Calculations with PET-OMAD-S in UPET were used to determine at which thickness of a film with (010) faces the surface energy of TiWAsP (Imm2) comes to 2.293 J/m², within 0.006 J/m². Runs are available at 5, 6.6, 8.3 and 9.9 Å and at no other settings, which means the setting in question can only be one of these.

The first run, at 6.6 Å, gives 2.320 J/m².

Since the value is too high and one run cannot indicate the direction, a second calculation is carried out at 5 Å, with a result of 2.405 J/m².

Having gone the wrong way, the search continues on the other side, at 9.9 Å, with a result of 2.292 J/m².

This lies within the tolerance, so the search ends here after three runs.